We seek the biaxial strain in the (111) plane at which the volume per atom of Ni2AgSn (Heusler) comes to 14.628 Å³, within 0.020 Å³. Each run is a calculation with r2SCAN in the unnamed code. The available runs are limited to 0, +0.8, +1.6 and +2.4 %.

The first run, at 0 %, gives 14.338 Å³.

At this stage the value is too low. Because stretching a crystal usually gives it more volume, the search moves to +0.8 %. The result is 14.480 Å³.

A linear estimate from the last two runs puts the target near +1.63 %. We run at +1.6 %, the closest available setting, and obtain 14.632 Å³.

The tolerance is satisfied. The search therefore ends.